Which of 10 films with (111) faces has an ionisation energy of 5.83 eV within 0.10 eV? Candidates are calculated one after the other with r2SCAN in VASP. All calculations used geometries relaxed beforehand with PBEsol.

Values of band gap for each candidate, from earlier calculations, are listed below.

| candidate | crystal structure | film | band gap (eV) |
|---|---|---|---|
| Si3Br(111) | – | 9 Å, H-capped, Br at the surface | 1.100 |
| Cs2SnI6(111) | Fm-3m | 13.3 Å | 0.570 |
| CaClF(111) | – | 8 Å, F at the surface | 5.460 |
| Cs2TeI6(111) | Fm-3m | 20.1 Å | 1.571 |
| CaCl2(111) | fluorite | 7.6 Å | 5.909 |
| Si3H(111) | – | 9 Å, H-capped, H at the surface | 1.339 |
| Cs2GeCl6(111) | Fm-3m | 17.7 Å | 2.700 |
| CaF2(111) | fluorite | 12.5 Å | 7.644 |
| Si3F(111) | – | 9 Å, H-capped, F at the surface | 1.107 |
| Ag2O(111) | – | 11 Å, O at the surface | 0.608 |

For films with (111) faces, earlier results indicate that a larger band gap mostly goes with a higher ionisation energy. The next candidate is chosen on this basis.

Starting with CaF2(111), the result is 8.51 eV. The result exceeds the target. The next candidate has a smaller band gap: Cs2TeI6(111) (1.571 eV), which gives 5.88 eV. Cs2TeI6(111) meets the target with 5.88 eV, after two runs.